This brief records a search for the pressure that brings the band gap of KLaZr2O6 (I-42m) to 3.899 eV, to within 0.004 eV, using LDA as implemented in GPAW. Results can be obtained at 0, 1.5, 3 and 4.5 GPa. Intermediate or additional settings are not available.

The first run, at 1.5 GPa, gives 3.847 eV. The first value lies below the target. To determine which way to proceed, a second calculation is made at 4.5 GPa, giving 3.897 eV. This lies within the tolerance, and the search ends here.